Finding a crystal with a chosen change in volume per atom among iodine-doped crystals that contain tellurium

Target: a change in volume per atom of 0.6 %, within 0.1 %. Candidates: 15 iodine-doped crystals that contain tellurium. I calculate them one by one with rev-vdW-DF2, in VASP. The distance to the site's neighbours of every candidate is already known from earlier calculations. I list them here.

```
candidate,crystal structure,defect,mean distance to neighbours (Å)
Bi2Te3,R-3m,"I-doped, cell of 35 atoms",3.276
Mo4Te5Se3,Pm,"I-doped, cell of 24 atoms",2.766
Ti2WMoTe8,P3m1,"I-doped, cell of 36 atoms",2.819
NbWTeS3,P3m1,"I-doped, +0.8% biaxial strain in the (0001) plane, cell of 24 atoms",2.747
HfPt3Te4Se4,P3m1,"I-doped, cell of 36 atoms",2.705
Ti2TeSe3,P3m1,"I-doped, cell of 24 atoms",2.819
TiWTe2Se2,P-6m2,"I-doped, cell of 24 atoms",2.750
Ge4TeSe2S,Pm,"I-doped, cell of 32 atoms",3.041
WMo3Te6Se2,P-6m2,"I-doped, cell of 36 atoms",2.809
SnBiSbTe4,R3m,"I-doped, cell of 28 atoms",3.348
GeBi3SbTe7,P3m1,"I-doped, cell of 36 atoms",3.260
MoTe2,P6_3/mmc,"I-doped, cell of 24 atoms",2.773
Pt3TeSe4S,Cm,"I-doped, cell of 27 atoms",2.773
WMoTe2Se2,P3m1,"I-doped, cell of 36 atoms",2.768
AlGe2SbTe5,P3m1,"I-doped, cell of 36 atoms",3.116
```

For iodine-doped crystals that contain tellurium, I know from earlier results that the change in volume per atom is mostly larger when the distance to the site's neighbours is larger. I pick candidates accordingly. Starting with I-doped WMoTe2Se2: 0.0 %. Too low a result was obtained, and the next candidate, I-doped Ti2WMoTe8, was picked for its larger distance to the site's neighbours of 2.819 Å. Its result is 0.6 %. This is the crystal I was looking for.